We have 9 crystals of space group P2/m and want one with a density of states near the Fermi level of 0.744 states/eV per atom, give or take 0.020 states/eV per atom. The density of states near the Fermi level is obtained from r2SCAN calculations in VASP, for one candidate after another. The candidates and their known mean atomic masses are as follows.

```
candidate  mean atomic mass (u)
FeNiPdPt                    104
Cu5Pt                        85
TaW                         182
Ti2NbMoC4                    42
Al5Ni2Ru3                    56
TiPdTe2S2                    79
Al5Cd3                       59
Nb3Ag                        97
TaWMo2                      139
```

In earlier results for crystals of space group P2/m, candidates with a higher mean atomic mass have mostly had a higher density of states near the Fermi level, which points the search in a useful direction. We calculate TiPdTe2S2 first and obtain 0.405 states/eV per atom. That is too low, so next we take a crystal with a higher mean atomic mass: TaWMo2, whose mean atomic mass is 139 u. It gives 0.377 states/eV per atom. The result for TaWMo2 moved away from the target, against the rule of thumb, so the mean atomic mass is evidently not all that counts. We continue the search. To bring the value up, we pick TaW, whose mean atomic mass of 182 u is higher. This yields 0.731 states/eV per atom. The search is therefore over: this crystal meets the requirement.